Finding the biaxial strain in the (100) plane that gives FeCoNi (I4mm) the right mean nearest-neighbour distance

This search looks for the biaxial strain in the (100) plane that brings the mean nearest-neighbour distance of FeCoNi (I4mm) to 2.4222 Å, to within 0.0040 Å, using SevenNet-0 in SevenNet. Because runs can only be performed at -2, -1, +1 and +2 %, the question comes down to choosing among these settings.

The first run, at +2 %, gives 2.4859 Å.

It is known that stretching a crystal usually moves its atoms apart. Since the value found so far is too high, the search shifts accordingly to +1 %, where the result is 2.4657 Å.

A straight line through the last two runs reaches the target at about -1.2 %. The nearest available setting is -1 %, which gives 2.4203 Å.

The result sits close enough to the target to count as a hit, and the search finishes after three runs.

Here is the full set of runs, in the order in which they were performed.

```
strain (%)	mean nearest-neighbour distance (Å)
2	2.4859
1	2.4657
-1	2.4203
```